Which of 13 crystals of three elements has a maximum zone-centre phonon frequency without LO shift of 530.07 cm⁻¹, within 20.00 cm⁻¹? We calculate the maximum zone-centre phonon frequency without LO shift one candidate at a time with r2SCAN in VASP.

For each candidate, the mean atomic mass is already known:

```json
[
  {"candidate": "Al2InSb3 (Imm2)", "mean atomic mass (u)": 89.01},
  {"candidate": "AlSiP (R3m)", "mean atomic mass (u)": 28.68},
  {"candidate": "In4CuAg (I422)", "mean atomic mass (u)": 105.12},
  {"candidate": "Nb2CN (P4/mmm)", "mean atomic mass (u)": 52.96},
  {"candidate": "ZrBeSi (P6_3/mmc)", "mean atomic mass (u)": 42.77},
  {"candidate": "Sr2HfO4 (I4/mmm)", "mean atomic mass (u)": 59.68},
  {"candidate": "In4AsP3 (P-4m2)", "mean atomic mass (u)": 78.39},
  {"candidate": "Sr2TiO4 (I4/mmm)", "mean atomic mass (u)": 41.01},
  {"candidate": "ZrSiSe (P4/nmm)", "mean atomic mass (u)": 66.09},
  {"candidate": "NbAlCo2 (P4/mmm)", "mean atomic mass (u)": 59.44},
  {"candidate": "Ni2CuSn (Heusler)", "mean atomic mass (u)": 74.91},
  {"candidate": "Al2BSb3 (I-4m2)", "mean atomic mass (u)": 71.68},
  {"candidate": "HgCdSe2 (Cm)", "mean atomic mass (u)": 117.74}
]
```

For crystals of three elements, earlier results link a higher mean atomic mass mostly to a lower maximum zone-centre phonon frequency without LO shift. We pick candidates with this in mind.

1. The first candidate is Al2InSb3, and its maximum zone-centre phonon frequency without LO shift comes out as 310.99 cm⁻¹.
2. That is too low, so we take a crystal with a lower mean atomic mass: Nb2CN, with 52.96 u. It gives 532.67 cm⁻¹.

This meets the target 530.07 cm⁻¹, so this crystal is the one we look for. The search ends after two runs.